At which strain along [1-100] under uniaxial stress does the Fermi velocity of MoN (NiAs type) reach 6.769 ×10⁵ m/s, within 0.009 ×10⁵ m/s? To answer this, calculations with PBE in Elk 10.4.9 are run at several settings. The calculations, however, can only be carried out at -4.5, -3, -1.5 and 0 %, and at no other settings.

The first run, at -1.5 %, gives 6.740 ×10⁵ m/s. The result is too low, but a single run leaves the direction open. A second calculation at -4.5 % gives 6.554 ×10⁵ m/s. Turning back to the other side follows from the last step having gone the wrong way. At 0 % the result is 6.763 ×10⁵ m/s. That is within the tolerance around the target of 6.769 ×10⁵ m/s, which brings the search to an end.